## Searching sheets that contain selenium for a chosen electron affinity

The goal is a crystal with an electron affinity of 4.53 eV, within 0.05 eV, from a pool of 15 sheets that contain selenium. Calculations with rVV10, run in the unnamed plane-wave code, check the candidates one by one.

The following table lists the band gap of the candidates, known from earlier calculations.

| candidate | form | band gap (eV) |
|---|---|---|
| Cr2SiGeSe6 | single layer | 0.882 |
| PtSnSe4 | 4 layers | 0.276 |
| BiSbTeSe2 | single layer | 0.795 |
| Bi4Se3S3 | single layer | 1.003 |
| GeSnSb4Se8 | single layer | 0.414 |
| PbSeO3 | 2 layers | 3.043 |
| MoSeS | single layer | 1.504 |
| WMoSe4 | 2 layers | 1.127 |
| GaSe | 2 layers | 1.070 |
| Hf2TiSe4S2 | 2 layers | 0.182 |
| Sc2Ge2Se5 | single layer | 1.028 |
| HfSe2 | 4 layers | 0.419 |
| Sb2Se3 | single layer | 0.755 |
| Al2Ge2Se5 | single layer | 0.225 |
| SbSe2 | 2 layers | 0.742 |

Earlier results for sheets that contain selenium show that those with a larger band gap mostly have a smaller electron affinity. This guides the choice of the next candidate.

First up is Cr2SiGeSe6, which gives 4.88 eV. The result is too high. Aiming lower, we pick a candidate with a larger band gap, namely WMoSe4 with 1.127 eV, and obtain 4.06 eV. A linear estimate from the last two results points to a band gap near 0.987 eV. The closest remaining candidate is Bi4Se3S3, with 1.003 eV, and its result is 4.49 eV. This is the crystal the search was looking for, found after three runs.